At which pressure does the Fermi velocity of MnNi (CsCl type) reach 4.638 ×10⁵ m/s, within 0.020 ×10⁵ m/s? This section answers the question with r2SCAN calculations in VASP 6.6.1. Calculations are available only at 0, 4, 8 and 16 GPa.

The first run, at 4 GPa, gives 4.475 ×10⁵ m/s.

Since the result is too low and its dependence on the setting is not yet known, a second run follows at 0 GPa. It yields 4.633 ×10⁵ m/s. The result is close enough to 4.638 ×10⁵ m/s to lie within the tolerance, so the search stops here.